**Biaxial strain in the (100) plane as a handle on the mean nearest-neighbour distance of Al3InPd2 (Fmm2)**

So, for Al3InPd2 (Fmm2), we're looking for the biaxial strain in the (100) plane where the mean nearest-neighbour distance comes out at 2.659 Å, within 0.002 Å. Each run is a PBEsol calculation in GPAW 26.7.0. Before guessing, remember that the setting can only be -2, -1, 0, +1 and +2 %, because those are the runs we are able to do.

First we try −1 %, which gives 2.620 Å. We are too low at this point. The physics helps here: stretching a crystal usually moves its atoms apart. So we move to +1 %, and that gives 2.644 Å.

From a linear estimate based on the last two runs, the target should be near +2.2 %, so the next run is at +2 %, the nearest available, giving 2.658 Å. Here the result is inside the tolerance, and the search is done after three runs.